Which biaxial strain in the (0001) plane gives PtMo (WC type) the Fermi velocity we want?

Using r2SCAN in Quantum ESPRESSO, I look for the biaxial strain in the (0001) plane at which the Fermi velocity of PtMo (WC type) equals 6.101 ×10⁵ m/s, within 0.007 ×10⁵ m/s. All calculations start from structures relaxed with another method, PBEsol. You can choose among -3, -2, -1 and 0 %, since these are the settings at which runs can be done.

Starting at 0 %, I obtain 5.986 ×10⁵ m/s.

My first run already used a setting at one end of the range, and its value came out too low. That leaves only settings on one side, so I try -1 % next. It gives 6.058 ×10⁵ m/s.

By a straight line through the two most recent points, the target lies at about -1.6 %. At -2 %, the closest setting I can use, I get 6.102 ×10⁵ m/s.

With 6.102 ×10⁵ m/s at -2 %, I have reached 6.101 ×10⁵ m/s within the tolerance, after three runs.